### Which of the phosphorus-doped crystals has the substitution energy we want

The question was which of 10 phosphorus-doped crystals comes to a substitution energy of 2.26 eV, within 0.07 eV. I calculated the substitution energy one candidate at a time with MACE-MPA-0 in MACE. Each candidate's change in volume per atom was already available from earlier calculations, and the table below lists them.

| candidate | crystal structure | defect | change in volume (%) |
|---|---|---|---|
| Si5Sn | P3m1 | P-doped, cell of 24 atoms | −0.295 |
| ZnS | R3m | P-doped, −1% biaxial strain in the (111) plane, cell of 32 atoms | 0.129 |
| TaWCN | Pmm2 | P-doped, cell of 32 atoms | 2.585 |
| WSi2 | P6_222 | P-doped, cell of 27 atoms | −0.135 |
| Zr2CN | R-3m | P-doped, cell of 28 atoms | 2.981 |
| Ga2TeSe2 | I4_1md | P-doped, cell of 30 atoms | 0.044 |
| Nb2CS | P6_3/mmc | P-doped, cell of 32 atoms | 1.738 |
| Si3Ge2 | C2/m | P-doped, cell of 30 atoms | −0.870 |
| Al2InAs3 | C222 | P-doped, cell of 24 atoms | −1.015 |
| Ca4BiAs | I4mm | P-doped, cell of 30 atoms | −0.392 |

Earlier results for phosphorus-doped crystals show that those with a larger change in volume per atom mostly have a higher substitution energy, and I used this to guide the choice.

I started with P-doped Si5Sn, whose substitution energy came out at 0.10 eV. That is too low, so next I took a crystal with a larger change in volume per atom: P-doped Zr2CN, whose change in volume per atom is 2.981 %. It gave 2.21 eV. This is therefore the crystal the search was meant to find, reached after two runs.